At which biaxial strain in its plane does the maximum zone-centre phonon frequency without LO shift of TaS2 (single layer) reach 391.07 cm⁻¹, within 0.50 cm⁻¹? To answer this, we ran PBEsol calculations in VASP. Runs exist for 0, +1, +2 and +4 % and for no other settings.

A first calculation at 0 % comes out at 393.70 cm⁻¹. An extreme setting was tried first. The value there is too high. Only one direction is left open. Setting +2 % is run next. It yields 388.72 cm⁻¹. The last two points, joined by a straight line, hit the target at about +1.1 %. At +1 %, the nearest setting on offer, the result is 391.30 cm⁻¹. That result is within the tolerance, which ends the search.